**Searching among films that contain arsenic for a target ionisation energy**

The question here is which of 12 films that contain arsenic has an ionisation energy of 3.7 eV, within 0.1 eV. The ionisation energy is calculated for one candidate at a time with PBE in GPAW. For each candidate, the mean nearest-neighbour distance is already known from earlier calculations and is given in the following table.

```
candidate          crystal structure    film  mean nearest-neighbour distance (Å)
GaInSbAs(100)                   Pmm2  15.3 Å                                2.631
Ga3SbAs2(11-20)                 P3m1   6.3 Å                                2.522
Al3SbAsP(11-20)                 P3m1   8.2 Å                                2.446
BAs(110)                 zinc blende  15.3 Å                                2.063
In3SbAsP(010)                     Cm   4.4 Å                                2.593
AlIn2As3(100)                  I-4m2   6.4 Å                                2.578
SrZn2As2(11-20)                P-3m1   6.4 Å                                2.620
GaIn2SbAs2(11-20)               P3m1   8.8 Å                                2.604
HgAs2O6(11-20)                 P-31m   5.0 Å                                1.809
Ga4InAs5(100)                   Imm2   8.3 Å                                2.498
Ga2InAs3(11-20)                 P3m1   4.2 Å                                2.477
BaCd2As2(10-11)                P-3m1   7.1 Å                                2.815
```

Earlier results for films that contain arsenic show that those with a larger mean nearest-neighbour distance mostly have a lower ionisation energy. This guides the choice among the candidates.

With SrZn2As2(11-20) as the first candidate, the result is 3.9 eV. Too high a result points to a larger mean nearest-neighbour distance, and GaInSbAs(100), at 2.631 Å, is calculated next, yielding 4.6 eV. With GaInSbAs(100), the result departs from the target rather than approaching it, so mean nearest-neighbour distance does not account for everything. The search proceeds. With the value too high, BaCd2As2(10-11) follows, having a larger mean nearest-neighbour distance of 2.815 Å. It gives 3.7 eV. Since the result is close enough to the target of 3.7 eV, this is the crystal sought, found after three runs.